The density of 10 crystals that contain silver is computed candidate by candidate at the PBE level in VASP until a value of 5.003 g/cm³ within 0.200 g/cm³ is obtained.

The table below lists the previously known mean atomic mass of each candidate.

| candidate | structure | mean atomic mass (u) |
|---|---|---|
| HfAg2WS6 | R3 | 77.0 |
| Ni4CuAgSn2 | R-3m | 80.5 |
| CaAg2O2 | C2/c | 57.6 |
| Y3Ag3SiPb2 | P-62m | 114.8 |
| Ag2H2SO | Pm | 44.3 |
| Ag2Se | I4/mmm | 98.2 |
| Ag2I3 | R-3c | 119.3 |
| Hf2Ag | Cmmm | 155.0 |
| NaAlGaAgO4 | P3m1 | 36.4 |
| Na4Tl3Ag | P-4m2 | 101.6 |

Among crystals that contain silver, a higher density has mostly been found together with a higher mean atomic mass in earlier work. The selection is guided accordingly.

Ag2I3 is calculated first and gives 6.016 g/cm³.

A lower mean atomic mass is sought next because the value is too high, and Na4Tl3Ag, with a mean atomic mass of 101.6 u, gives 6.404 g/cm³.

This result for Na4Tl3Ag runs counter to the rule of thumb, so the mean atomic mass cannot be the sole determining factor. The search continues with the remaining candidates. A lower mean atomic mass is sought next because the value is too high, and Ni4CuAgSn2, with a mean atomic mass of 80.5 u, gives 9.433 g/cm³.

The value obtained for Ni4CuAgSn2 does not follow the expected trend, suggesting that factors other than mean atomic mass play a role. Further candidates are calculated. A lower mean atomic mass is sought next because the value is too high, and Ag2H2SO, with a mean atomic mass of 44.3 u, gives 4.741 g/cm³.

A higher mean atomic mass is sought next because the value is too low, and CaAg2O2, with a mean atomic mass of 57.6 u, gives 5.072 g/cm³.

The search ends with CaAg2O2, whose value of 5.072 g/cm³ lies within the tolerance. Five runs were performed in total.